For NiAuSn8 (C222), the density depends on strain along [010] under uniaxial stress. Which value gives 8.581 g/cm³, within 0.005 g/cm³? PBEsol calculations in VASP 6.6.1 decide. For this search, the available settings are -2.25, -1.5, -0.75 and 0 %. Values in between cannot be calculated.

First try: 0 %. This gives 8.515 g/cm³. We know that stretching a crystal usually lowers its density. The current value is too low. This points to -1.5 % as the next setting. The result is 8.582 g/cm³. The result matches 8.581 g/cm³ within the tolerance. We stop here. For exactly 8.581 g/cm³, interpolation between runs gives about -1.478 %.